## Choice of biaxial strain in the (0001) plane for a target minimum direct gap in GaSe (P6_3/mmc)

The biaxial strain in the (0001) plane at which the minimum direct gap of GaSe (P6_3/mmc) equals 1.851 eV, to within 0.030 eV, is found by calculations in VASP with HSEsol. The structures used here are those relaxed with PBE+D3(BJ). Admissible settings: -0.8, 0, +0.8 and +1.6 %. No intermediate values can be computed.

The first run, at 0 %, gives 1.638 eV. The value lies below the target. With only one run, the direction is unknown, so +1.6 % is tried next. It yields 1.242 eV.

A line through the last two points meets the target at about −0.86 %. The run at −0.8 %, the nearest setting, yields 1.843 eV. This meets the target 1.851 eV within the tolerance. The search ends, having taken three runs.